## Screening of crystals that contain arsenic for a set elastic constant C33

Which of 11 crystals that contain arsenic has an elastic constant C33 of 104 GPa, within 2 GPa? The elastic constant C33 is calculated with GFN1-xTB in tblite, one candidate at a time.

Values of the volume per atom from earlier calculations are collected below for all candidates.

```json
[
  {"candidate": "GaAlAs2", "structure": "I-42d", "volume per atom (Å³)": 22.81},
  {"candidate": "Al8AsP7", "structure": "R3", "volume per atom (Å³)": 19.79},
  {"candidate": "GaAl3As4", "structure": "P3m1", "volume per atom (Å³)": 22.23},
  {"candidate": "Al4SbAsP2", "structure": "I-42m", "volume per atom (Å³)": 22.16},
  {"candidate": "In3AsP2", "structure": "I-4m2", "volume per atom (Å³)": 27.04},
  {"candidate": "Al5As2P3", "structure": "R3m", "volume per atom (Å³)": 21.49},
  {"candidate": "GaAlAs2", "structure": "P3m1", "volume per atom (Å³)": 22.80},
  {"candidate": "Ga4InAs5", "structure": "R3m", "volume per atom (Å³)": 24.25},
  {"candidate": "In4As2PN", "structure": "I-4", "volume per atom (Å³)": 24.19},
  {"candidate": "AlGa3TlAs5", "structure": "R3m", "volume per atom (Å³)": 25.41},
  {"candidate": "Al7As5P2", "structure": "R3m", "volume per atom (Å³)": 21.54}
]
```

The choice is guided by earlier results for crystals that contain arsenic: those with a larger volume per atom mostly have a lower elastic constant C33.

In4As2PN is the first candidate. Its elastic constant C33 is 75 GPa. Too low. Next comes Al5As2P3, whose volume per atom is smaller at 21.49 Å³, and it gives 131 GPa. Using a straight line through the last two results, the target volume per atom is about 22.79 Å³. Among the remaining candidates GaAlAs2 (P3m1) is closest, at 22.80 Å³, and yields 124 GPa. Too high. Next comes GaAlAs2 (I-42d), whose volume per atom is larger at 22.81 Å³, and it gives 88 GPa. Across four runs, the search did not find the wanted crystal. Going by the results and the guiding rule, its volume per atom ought to be between 22.80 Å³ and 22.81 Å³. None of the untried candidates is in that range. The closest result came from GaAlAs2 (I-42d), at 88 GPa.